Out of 12 crystals that contain aluminium, the goal is one with a maximum zone-centre phonon frequency without LO shift of 282.17 cm⁻¹, within 20.00 cm⁻¹. Candidates are calculated one after another with vdW-DF-cx in SIESTA 5.4.2.

Previous calculations have already provided the mean nearest-neighbour distance of all candidates, as shown here:

```
candidate      structure  mean nearest-neighbour distance (Å)
Sc2AlN3            I-4m2                               2.0197
AlCdSbSe             R3m                               2.5712
AlAuBrN              R3m                               2.1466
InAlSb2              R3m                               2.7256
AlCu              P4/mmm                               2.6050
AlIn2N3            P-3m1                               2.2191
Al3CuP2Te2         P-4m2                               2.4723
AlAgPCl              R3m                               2.5603
KAlNCl               R3m                               2.1757
LiMgAl      half-Heusler                               2.7601
KNaAl2Te4           I422                               2.8762
AlIn2P3            P-3m1                               2.6576
```

A rule of thumb from earlier work on crystals that contain aluminium: where the mean nearest-neighbour distance is larger, the maximum zone-centre phonon frequency without LO shift is mostly lower. This guides the choice here. First up is AlIn2N3, with a maximum zone-centre phonon frequency without LO shift of 604.12 cm⁻¹. We are above the target, so I chose AlCu, which has a larger mean nearest-neighbour distance (2.6050 Å). The calculation gives 281.79 cm⁻¹. So this crystal is the one, found after two runs.